Using TM in VASP, we calculate the minimum direct gap of one candidate after another from 12 crystals of three elements until one comes within 0.1 eV of 2.3 eV.

Each candidate's formation energy, known from earlier work of this kind, is given in the table that follows.

| candidate | structure | formation energy (eV/atom) |
|---|---|---|
| LiInSe2 | R-3m | -0.875 |
| Pb4TeSe3 | Cmmm | -0.506 |
| SrCu2O2 | I4_1/amd | -1.372 |
| TiSi2C3 | P3m1 | -0.182 |
| ZnGeP2 | I-42d | -0.155 |
| Li2SiTe3 | Imm2 | -0.515 |
| CaPbO3 | R-3 | -1.893 |
| LiInO2 | R-3m | -1.856 |
| Hf2N2O | I4/mmm | -2.213 |
| Zr2N2O | I4/mmm | -2.119 |
| HgPbSe2 | P-4m2 | -0.159 |
| Ti2N2O | I4/mmm | -1.932 |

Within crystals of three elements, earlier calculations suggest that a higher formation energy usually comes with a smaller minimum direct gap. That tendency guides which candidate is tried next. The search begins with Pb4TeSe3, for which the calculation gives 0.3 eV. The result is below the target. We therefore move to a lower formation energy and take Hf2N2O (-2.213 eV/atom), which gives 2.3 eV. This is the crystal that was sought, so the search stops after two runs.